At which strain along [010] under uniaxial stress does the mean nearest-neighbour distance of W2MoSi5Ge (Cm) come to 2.6042 Å, within 0.0020 Å? The question was answered with SevenNet-l3i5 calculations carried out in SevenNet. Runs are available at -3, -2, -1 and 0 % and at no other settings, which means the setting in question can only be one of these.

The first run, at -1 %, gives 2.6190 Å.

It is known that stretching a crystal usually moves its atoms apart. With the current value too high, this pointed the search toward -2 %, and the run there gave 2.6046 Å. Since the value is within the tolerance, the search ends at this run, having used two runs in total.